### Finding the strain along [0001] under uniaxial stress that gives LiIO3 (P6_3) a chosen electronic permittivity

Task: find the strain along [0001] under uniaxial stress that brings the electronic permittivity of LiIO3 (P6_3) to 4.062. The result may deviate by 0.006. We compute with PBEsol in Quantum ESPRESSO 7.5. We can run the calculation at -1, 0, +1 and +2 %, and at no other setting.

First run: at -1 %, the value is 4.102.

An extreme setting was tried first. The value there is too high. Only one direction is left open. Setting 0 % is run next. It yields 4.061. This is within the tolerance. The search ends.